Which of 9 crystals of space group I4/mcm has a formation energy of −0.6638 eV/atom, within 0.0800 eV/atom? The formation energy is calculated with SevenNet-l3i5 in SevenNet 0.13.0, one candidate at a time. Earlier calculations give the volume per atom of each candidate, as listed below.

| candidate | volume per atom (Å³) |
|---|---|
| CuBi2 | 24.5 |
| TiSb2 | 21.9 |
| BaPbO3 | 16.5 |
| ScInO3 | 13.0 |
| KAuF4 | 18.4 |
| PbS2 | 24.3 |
| WP2 | 14.6 |
| ScGaO3 | 10.6 |
| ScAlO3 | 9.6 |

For crystals of space group I4/mcm, earlier results show that the formation energy is mostly higher when the volume per atom is larger, so the next candidate is chosen with that in mind.

ScAlO3 comes first. Its formation energy is −3.0739 eV/atom. The value falls short, so the next candidate has a larger volume per atom: TiSb2 (21.9 Å³), giving −0.4060 eV/atom. That lies above the target. Choosing a smaller volume per atom leads to KAuF4, at 18.4 Å³, which gives −1.8281 eV/atom. The results and the rule behind the search point to a volume per atom between 18.4 Å³ and 21.9 Å³, and none of the untried candidates lies within that range. Of the crystals computed in three runs, TiSb2 came closest, at −0.4060 eV/atom.